We look for the biaxial strain in the (0001) plane that brings the maximum zone-centre phonon frequency without LO shift of Al2GaInP4 (P3m1) to 436.70 cm⁻¹ (tolerance 1.00 cm⁻¹), using PBEsol in VASP. Runs are possible only at -1.5, 0, +1.5 and +3 %.

A run at 0 % opens the search with 439.66 cm⁻¹. This exceeds the target, but one result cannot say which way to move. A second run at -1.5 % gives 448.04 cm⁻¹. Moving this way takes us away from the target. At +1.5 %, on the opposite side, we get 432.32 cm⁻¹. 0 % and +1.5 % sit next to each other in the list of settings. Their results enclose 436.70 cm⁻¹, but each misses it by more than the tolerance. The search stops here with 0 % as the closest, at 439.66 cm⁻¹. A straight line between the two points crosses the target near +0.6 %.